PBE calculations in the unnamed plane-wave code are used to find, among 11 crystals of two elements, one with a volume per atom of 7.84 Å³. A result within 0.80 Å³ counts as a match. Candidates are calculated one by one.

The mean atomic mass is available for all candidates before the search. The list follows.

| candidate | mean atomic mass (u) |
|---|---|
| CO2 (P3_121) | 15 |
| TiC2 (Cmcm) | 24 |
| Cs2Au (F-43m) | 154 |
| FeSi (P6/mmm) | 42 |
| TaAs (P1) | 128 |
| VO2 (P4_2/mnm) | 28 |
| Al8O11 (P1) | 21 |
| W2B5 (P6/mmm) | 60 |
| TlBr3 (Pm-3n) | 111 |
| CCl2 (P-3m1) | 28 |
| Be3Br (Cm) | 27 |

For crystals of two elements, the mean atomic mass and the volume per atom mostly rise together. Earlier results show this. The choice of the next candidate follows it. The first candidate is CCl2. Its volume per atom comes out at 20.99 Å³. Too high. CO2 is chosen next for its lower mean atomic mass of 15 u. The result is 7.36 Å³. This crystal is the match. The search took two runs.